# Finding the biaxial strain in the (0001) plane that gives PtSe2 (CdI2 type) a chosen volume per atom

For PtSe2 (CdI2 type), the question is at which biaxial strain in the (0001) plane the volume per atom reaches 19.63 Å³, within 0.04 Å³. Calculations with PBE+D3(BJ) in VASP answer it one run at a time. Only the following settings can be computed: -3, -1.5, 0, +1.5 and +3 %.

The first run, at 0 %, gives 19.78 Å³. The value so far is too high. Since stretching a crystal usually gives it more volume, the next setting to try is -3 %, on the side this points to. It gives 19.49 Å³.

A straight line through the last two runs reaches the target at about -1.6 %. The nearest available setting is -1.5 %, which gives 19.61 Å³. This result is within the tolerance, which brings the search to an end.

The table below lists every run described above, in the order in which it was carried out.

\begin{tabular}{lr}
\hline
strain (\%) & volume per atom (Å³) \\
\hline
0 & 19.78 \\
-3 & 19.49 \\
-1.5 & 19.61 \\
\hline
\end{tabular}